## A target Young's modulus among crystals that contain tin

The question is which of 11 crystals that contain tin reaches a Young's modulus of 165.9 GPa, to within 7.0 GPa. Each candidate is calculated in turn using PBEsol in the unnamed code. Earlier calculations give the following values of mean nearest-neighbour distance for the candidates.

| candidate | mean nearest-neighbour distance (Å) |
|---|---|
| Sn4Se7S (R3m) | 2.671 |
| AuPd2Sn (P3m1) | 2.725 |
| SrZnSn2O6 (R3) | 2.085 |
| Si5Ge3SnC3 (Pm) | 2.057 |
| CsSnI3 (cubic perovskite) | 3.313 |
| SnO2 (rutile) | 2.066 |
| LiCo2Sn (Heusler) | 2.534 |
| Si3Ge2Sn3 (R3m) | 2.515 |
| ZrSn2 (Cmcm) | 2.957 |
| Cs2SnF6 (Fm-3m) | 2.264 |
| Ga4SiSnO10 (Amm2) | 1.870 |

For crystals that contain tin, earlier results show that a larger mean nearest-neighbour distance mostly goes with a lower Young's modulus, and the choice of candidates followed this trend.

We start with CsSnI3, which gives a Young's modulus of 21.7 GPa. Too low, so a crystal with a smaller mean nearest-neighbour distance is tried: Si3Ge2Sn3, at 2.515 Å, which gives 92.5 GPa. Since the value is too low, the next candidate is SrZnSn2O6, with a smaller mean nearest-neighbour distance of 2.085 Å. Its result is 118.2 GPa. The value lies below the target. The next candidate, Ga4SiSnO10, has a smaller mean nearest-neighbour distance of 1.870 Å and gives 191.2 GPa. A straight line through the last two results puts the target at a mean nearest-neighbour distance of about 1.945 Å. Of the remaining candidates, Si5Ge3SnC3 comes nearest (2.057 Å), and it gives 153.0 GPa. To reach the target of 165.9 GPa, the search rule and the values obtained so far call for a mean nearest-neighbour distance in the range 1.870 Å to 2.057 Å. The untried candidates all lie outside this range, and for this reason no further runs were made. The best result remains that of Si5Ge3SnC3, 153.0 GPa.